Which of 10 crystals that contain sodium has an elastic constant C44 of 21 GPa, within 1 GPa? We calculate the elastic constant C44 with PW91 in SIESTA 5.4.2, one candidate after another. Earlier calculations give the volume per atom of each candidate, as the following table lists.

```
candidate     structure  volume per atom (Å³)
Na3CuBr4          P-43m                31.553
Na3LiBr4          P-43m                33.833
NaBiTe2            R-3m                33.654
Cs2NaInF6         Fm-3m                18.428
Na3CuCl4          P-43m                26.743
Na3BrCl2          P-6m2                24.524
Na3CuI4           P-43m                39.405
NaLiS      half-Heusler                20.224
Na3LiI4           P-43m                42.928
NaTiO3             P4mm                13.517
```

Earlier results establish a rule that holds for crystals that contain sodium: as the volume per atom rises, the elastic constant C44 mostly falls. This rule steers the search.

The search starts at Na3CuBr4, whose elastic constant C44 is 1 GPa.

The result is too low. A smaller volume per atom points to Cs2NaInF6, with 18.428 Å³, and the calculation gives 22 GPa.

This crystal meets the target of 21 GPa, and the search stops.